Among 9 crystals that contain ruthenium, one with a net spin moment per atom of 0.21 μB, within 0.05 μB, is sought. Calculations use PBEsol in VASP, one candidate per run.

For each candidate, mean nearest-neighbour distance is already available from earlier calculations:

```
candidate                  mean nearest-neighbour distance (Å)
Na2RuO3 (C2/m)                                          2.1030
Al4CoNi2Ru (Pmmm)                                       2.4909
RuBiO3 (cubic perovskite)                               2.1263
SrCaRu2O6 (Amm2)                                        2.0670
Ti2TaRuO8 (Immm)                                        1.9624
Ca2RuPbO6 (P4/mmm)                                      2.1311
GdRu3 (Cu3Au type)                                      2.8225
HfTiTaRuO8 (P-1)                                        1.9757
Co6PdRu (Pmm2)                                          2.4437
```

Earlier results for crystals that contain ruthenium show that a larger mean nearest-neighbour distance mostly goes with a larger net spin moment per atom. This guides the choice among crystals that contain ruthenium.

1. Candidate 1: SrCaRu2O6. Result: 0.01 μB.
2. To raise the value, a crystal with a larger mean nearest-neighbour distance is taken: Ca2RuPbO6, at 2.1311 Å. Its result is 0.23 μB.

This crystal is the one sought. The search is complete.